# A search over the pressure for a wanted Fermi velocity of Cu2IN (I-4m2)

We look for the pressure that brings the Fermi velocity of Cu2IN (I-4m2) to 3.680 ×10⁵ m/s within 0.007 ×10⁵ m/s, calculating with LDA in GPAW. The possible settings for a run are limited to 0, 2, 4, 6 and 8 GPa, so the answer has to be found among these values.

At 0 GPa, the starting point, the calculation gives 3.534 ×10⁵ m/s.

At the outer end of the range, the first run fell short of the target. This leaves one direction open, and the protocol continues with 2 GPa. The value obtained there is 3.572 ×10⁵ m/s.

The last two runs, joined by a straight line, point to roughly 7.7 GPa. The closest setting that can be used is 8 GPa, and it yields 3.682 ×10⁵ m/s.

With this the target of 3.680 ×10⁵ m/s is met within the tolerance, and the search is complete.